### Search of crystals that contain phosphorus for a target minimum direct gap

Candidates: 9 crystals that contain phosphorus. The minimum direct gap of each is calculated in turn with HSE03 in VASP until one reaches 1.123 eV within 0.090 eV. Before these calculations, all structures had been relaxed with PBE. Known mean atomic mass for all candidates:

\begin{tabular}{lrr}
\hline
candidate & structure & mean atomic mass (u) \\
\hline
Al2AsP & R3m & 40.0 \\
In3AsP2 & P3m1 & 80.2 \\
GaAlP2 & Pmn2\_1 & 39.7 \\
Li3PSe2S2 & Fmm2 & 34.2 \\
AlIn3Sb2P2 & Amm2 & 84.6 \\
B2PN & P-4m2 & 16.7 \\
In3SbP2 & I-4m2 & 88.0 \\
InP2N3 & Cm & 36.5 \\
BaZnPF & P4/nmm & 63.2 \\
\hline
\end{tabular}

For crystals that contain phosphorus, earlier results show that those with a higher mean atomic mass mostly have a smaller minimum direct gap. The next candidate is chosen on this basis. First run: AlIn3Sb2P2, giving 0.376 eV. The last value is too low. Moving to a lower mean atomic mass, the next candidate is BaZnPF, with 63.2 u. It gives 1.064 eV. This crystal meets the target of 1.123 eV within tolerance. The search ends after two runs.